The aim is to identify, among 11 tungsten vacancies, a crystal whose defect formation energy is 4.9 eV to within 0.1 eV. Candidates are calculated one after another with PBE+D3(BJ) using VASP. For reference, the outward shifts of the neighbours of the candidates, taken from earlier calculations, are as follows.

```
candidate,crystal structure,defect,mean outward shift of neighbours (Å)
W3MoSeS7,P3m1,"W vacancy (site 3 of 3), cell of 47 atoms",0.00
WSe2,P6_3/mmc,"W vacancy, −4.5% biaxial strain in the (0001) plane, cell of 23 atoms",-0.10
TaWS4,P-3m1,"W vacancy, cell of 35 atoms",0.02
W3MoSe7S,P3m1,"W vacancy (site 1 of 3), cell of 35 atoms",-0.06
NbW3S8,Pmm2,"W vacancy (site 1 of 3), cell of 23 atoms",0.02
NbWS4,P-6m2,"W vacancy, cell of 23 atoms",0.04
WMoSeS3,P3m1,"W vacancy, cell of 23 atoms",0.01
W4Se5S3,P3m1,"W vacancy (site 2 of 4), cell of 35 atoms",-0.01
W4Se7S,P3m1,"W vacancy (site 2 of 4), cell of 35 atoms",-0.06
W2Mo2SeS7,Cm,"W vacancy (next to 4 S and 2 Se), cell of 23 atoms",-0.01
TaW3Se4S4,P3m1,"W vacancy (next to 6 S), cell of 35 atoms",0.04
```

The search draws on a tendency seen in earlier results for tungsten vacancies, where those with a larger outward shift of the neighbours mostly also have a higher defect formation energy.

1. The first calculation, for the W vacancy in NbW3S8, yields 6.4 eV.
2. To bring the result down, a crystal with a smaller outward shift of the neighbours is chosen, namely the W vacancy in W3MoSe7S at −0.06 Å, and it yields 4.9 eV.

This crystal is the one that was sought, and the search ends here.